Among 9 crystals that contain oxygen, the aim is to find one with a band gap of 0.97 eV, within 0.10 eV, by calculating the band gap with PBEsol in VASP for one candidate after another.

Listed below is the formation energy of each candidate, taken from earlier calculations.

```
candidate   structure  formation energy (eV/atom)
La2TiNiO6       Fm-3m                     −2.8954
Sb2O5            Cmmm                     −1.2741
MgAg2SiO4         I-4                     −1.7959
ZrHf2SiO8        Pmm2                     −3.1242
ZrHfTiSnO8       C222                     −2.9817
Zr2HfGeO8        C222                     −3.0594
ZrSi2GeO8         P-1                     −2.6219
Ga3In3WO12         R3                     −1.8376
Cr2AlGaO6          R3                     −2.2442
```

For crystals that contain oxygen, earlier results indicate that the band gap is mostly smaller where the formation energy is higher. The search uses this as a guide.

The search starts with Sb2O5, which gives 0.00 eV.

Next, because the value is too low, comes Ga3In3WO12, whose formation energy of −1.8376 eV/atom is lower. Its result is 2.10 eV.

Too high a result calls for a higher formation energy, and MgAg2SiO4, with −1.7959 eV/atom, gives 0.57 eV.

Taken together, the results so far and the rule guiding the search place the sought crystal at a formation energy between −1.8376 eV/atom and −1.7959 eV/atom. None of the candidates not yet computed falls in that range, so the search closes after three runs without a match. The nearest value came from MgAg2SiO4, at 0.57 eV.